Finding a crystal with a set density among crystals that contain carbon

Of 13 crystals that contain carbon, we looked for one with a density of 8.722 g/cm³ to within 0.300 g/cm³, calculating the density with PBEsol in VASP for one candidate at a time.

Below is the mean atomic mass of each candidate, which was known before the search.

```
candidate	structure	mean atomic mass (u)
HfTi2C2	P6_3/mmc	59.65
CrW2CN2	Imm2	76.62
SnC2O6	C222	26.53
Ti3Ta2NbC6	P3m1	55.87
NaLuC4	Cm	41.00
TiTa2SiC2	P-3m1	76.98
SrCO3	R-3c	29.53
NbW2C3	P3m1	82.77
Nb3AlC2N2	Cm	44.72
Si2SnPbC2	P3m1	67.68
Ge2SnPb2C	Imm2	115.06
NbCrW2C4	Pmm2	70.08
Zr2Hf2CN3	Imm2	74.18
```

For crystals that contain carbon, a higher mean atomic mass had mostly come with a higher density in earlier results, so the search followed that trend.

First, NbCrW2C4 was calculated and gave 11.568 g/cm³.

This was too high, so the next candidate had a lower mean atomic mass: Nb3AlC2N2, at 44.72 u. It gave 6.964 g/cm³.

The linear estimate pointed to a mean atomic mass of about 54.40 u. Among the remaining candidates, Ti3Ta2NbC6 was nearest with 55.87 u, and it gave 8.861 g/cm³.

It met the target of 8.722 g/cm³, so no further crystals were examined.